Our task is to find the strain along [0001] under uniaxial stress at which Zr3Ta5C8 (R-3m) has a volume per atom of 11.828 Å³, within 0.007 Å³. Calculations with MACE-MPA-0, run in MACE, will answer it. The choice is restricted to -0.8, 0, +0.8 and +1.6 %, since these are the only settings at which a run can be made.

At 0 %, the starting point, the result is 11.787 Å³. So far the value is too low. Physics gives a clear hint here: stretching a crystal usually gives it more volume. Following that hint, we move to +1.6 % and obtain 11.875 Å³. A linear estimate from the last two runs puts the target near +0.75 %. The nearest setting we can use is +0.8 %, and it gives 11.830 Å³. That is close enough to the target of 11.828 Å³, so we stop.

To keep track of the procedure, the table below shows every run in turn, from the first to the last.

| strain (%) | volume per atom (Å³) |
|---|---|
| 0 | 11.787 |
| 1.6 | 11.875 |
| 0.8 | 11.830 |